This section looks among 15 crystals that contain zinc for one whose density lies within 0.080 g/cm³ of 5.193 g/cm³. Each candidate was calculated in turn with PET-OMAD-S+D3(BJ) in UPET.

The candidates and their known mean atomic masses are as follows.

| candidate | structure | mean atomic mass (u) |
|---|---|---|
| ZnGeN2 | R3m | 41.51 |
| Zn5CdTe3Se3 | P3m1 | 88.25 |
| Zn3Se2S | Imm2 | 64.36 |
| Zn3AlGaN4 | Cc | 38.76 |
| Mg3ZnO4 | C2/m | 25.29 |
| ZnCdTe2 | P3m1 | 108.25 |
| Zn3Bi2S2Cl8 | C2/m | 64.12 |
| CaZn2P2 | P-3m1 | 46.56 |
| Zn3Al2N4 | C2/c | 34.01 |
| Zn2IN | P3m1 | 67.92 |
| Mg3ZnO4 | R-3m | 25.29 |
| Sr2ZnWO6 | Fm-3m | 52.05 |
| MgZn2CdS4 | Pm | 49.46 |
| Zn2SiGeAs4 | I-4 | 66.40 |
| MgZn3Cd2Se6 | P31m | 76.59 |

Earlier results for crystals that contain zinc show that those with a higher mean atomic mass mostly have a higher density, and I used this to guide the choice.

A first calculation for Zn3Al2N4 gave 4.182 g/cm³. As the result was below the target, the next candidate needed a higher mean atomic mass. Zn3Bi2S2Cl8, with 64.12 u, gave 4.754 g/cm³. I estimated the required mean atomic mass at about 87.23 u with a straight line through the last two points. Zn5CdTe3Se3, at 88.25 u, was the closest match left and gave 5.826 g/cm³. From the last two results, a linear estimate pointed to a mean atomic mass of about 74.00 u. Among the remaining candidates, MgZn3Cd2Se6 was closest, with 76.59 u, and its result was 5.292 g/cm³. A straight line through the last two results put the target at a mean atomic mass of about 74.43 u. Of the remaining candidates, Zn2IN came nearest (67.92 u) and gave 6.103 g/cm³. Zn2IN did not follow the expected trend, and its result lies further from the target. Factors other than the mean atomic mass evidently play a part. As the result was above the target, the next candidate needed a lower mean atomic mass. Zn3Se2S, with 64.36 u, gave 5.186 g/cm³. Its value matches the target of 5.193 g/cm³ within the tolerance, so this is the crystal I was looking for.